Which strain along [001] under uniaxial stress gives Li2VCrO4 (C2/m) the transverse strain I wanted

At what strain along [001] under uniaxial stress does Li2VCrO4 (C2/m) reach a transverse strain of -0.6 %, within 0.1 %? I worked it out with PET-OMat-S calculations in UPET. My runs are limited to -3, -1.5, +1.5 and +3 %, with nothing in between.

I started at +1.5 % and got -0.3 %. The result so far is too high, and a crystal that is stretched in one direction usually shrinks across it. That points to +3 %, and the run there gave -0.6 %. Since this is within the tolerance, I ended the search here.